This section searches for the biaxial strain in the (0001) plane that brings the density of ZrMoS4 (P-6m2) to 4.181 g/cm³, within 0.010 g/cm³. All runs use rev-vdW-DF2 in VASP 6.6.1. The calculations are possible at 0, +1, +2 and +3 % and at no other setting.

The search starts at 0 %, where the result is 4.390 g/cm³. The current value is too high, and stretching a crystal usually lowers its density. The next setting is therefore +2 %. It returns 4.253 g/cm³. A straight line through the last two runs reaches the target at about +3.1 %. The nearest available setting is +3 %, which gives 4.188 g/cm³. The search stops here, with three runs in total, because this value matches 4.181 g/cm³ closely enough.